The aim is to find the biaxial strain in the (100) plane at which the density of TiNbV2O8 (Cmmm) reaches 4.85 g/cm³, within 0.01 g/cm³. This is determined from PBEsol calculations in the unnamed plane-wave code. No runs can be made at settings other than -1.2, 0, +1.2 and +2.4 %.

Starting at 0 %, the result is 4.94 g/cm³.

The value so far is too high. Since stretching a crystal usually lowers its density, the next setting is +1.2 %, which gives 4.84 g/cm³. The result lies close enough to the target of 4.85 g/cm³, so no further run is needed.